Among 8 crystals that contain gallium, one with a density of states near the Fermi level of 0.441 states/eV per atom, within 0.007 states/eV per atom, is sought. Candidates are calculated one at a time with LAK in VASP 6.6.1. All calculations use structures relaxed earlier with r2SCAN.

Each candidate's mean atomic mass is known beforehand and listed below.

\begin{tabular}{lr}
\hline
candidate & mean atomic mass (u) \\
\hline
GaInSb2 (P4/mmm) & 107 \\
GaInBi2 (R-3m) & 151 \\
GaInBi2 (P4/mmm) & 151 \\
GaInP2 (P4/mmm) & 62 \\
ScAl2GaAs4 (I4/mmm) & 59 \\
GaInAs2 (P4/mmm) & 84 \\
GaPt6Pb (P4/mmm) & 181 \\
ScGaAu (P6\_3mc) & 104 \\
\hline
\end{tabular}

For crystals that contain gallium, earlier results link a higher mean atomic mass mostly to a higher density of states near the Fermi level. The search uses this to choose candidates.

Starting with GaInAs2 gives 0.343 states/eV per atom. This is too low, so a crystal with a higher mean atomic mass comes next: GaInBi2 (R-3m), with 151 u. It gives 0.564 states/eV per atom. By a straight line through the last two results, the target lies at a mean atomic mass of about 114 u. GaInSb2 (107 u) is nearest and yields 0.442 states/eV per atom. This crystal meets the target 0.441 states/eV per atom within the tolerance and ends the search after three runs.